# Screening of films with (11-20) faces for a chosen ionisation energy

Calculations with r2SCAN (unnamed code) were run on one candidate after the other to find which of 13 films with (11-20) faces has an ionisation energy of 6.25 eV, with a tolerance of 0.06 eV. The geometries used here come from an earlier relaxation with PBE. The band gap of each candidate, known from earlier calculations, is listed in the following table.

| candidate | crystal structure | film | band gap (eV) |
|---|---|---|---|
| Cs4PBr(11-20) | R-3m | 9.4 Å | 0.248 |
| GaInSe3(11-20) | R3c | 3.4 Å | 0.818 |
| Ga2InSbAs2(11-20) | P3m1 | 6.4 Å | 0.614 |
| In4P3N(11-20) | R3m | 4.1 Å | 1.888 |
| Al2Ga2SbAs3(11-20) | R3m | 8.3 Å | 1.250 |
| CoAgO2(11-20) | P6_3/mmc | 7.2 Å | 0.169 |
| GeSn2Te2Se(11-20) | P3m1 | 8.7 Å | 0.897 |
| CdHgTeSe(11-20) | P3m1 | 9.1 Å | 1.429 |
| Pb4TeSeS2(11-20) | R3m | 6.6 Å | 0.871 |
| Ga3InP4(11-20) | P3m1 | 5.9 Å | 1.373 |
| MgTiO3(11-20) | R-3 | 7.6 Å | 3.152 |
| GaInBAs3(11-20) | P3m1 | 7.9 Å | 0.883 |
| MgZn3Se2S2(11-20) | P3m1 | 6.0 Å | 2.902 |

The choice of candidates was guided by earlier results for films with (11-20) faces, in which those with a larger band gap mostly show a higher ionisation energy.

1. The search opens with GaInBAs3(11-20), whose ionisation energy comes out at 5.01 eV.
2. Since the value is below the target, the next choice is CdHgTeSe(11-20), whose band gap is larger at 1.429 eV. The result is 5.63 eV.
3. A straight line through the last two results puts the target at a band gap of about 1.975 eV. Of the remaining candidates, In4P3N(11-20) comes nearest (1.888 eV) and gives 5.67 eV.
4. Below target. Next is MgZn3Se2S2(11-20), chosen for its larger band gap (2.902 eV), with the result 6.23 eV.

Hence this crystal is the one being looked for, and no further candidates need to be examined.